At which thickness of a film with (100) faces does the surface energy of Ta3Ga2 (P4/mbm) come to 2.776 J/m²? The tolerance is 0.009 J/m². To answer this, I ran PBEsol calculations in VASP. The calculations can only be done at 3.4, 6.8, 10.2 and 13.7 Å.

The search begins at 10.2 Å. Here the result is 2.955 J/m². This is too high. One result is not enough to tell which way to change the setting. I therefore tried 13.7 Å, which gives 2.960 J/m².

The last step was in the wrong direction. The search turns around. The run at 3.4 Å gives 2.775 J/m². The target of 2.776 J/m² is met within the tolerance. The search took three runs.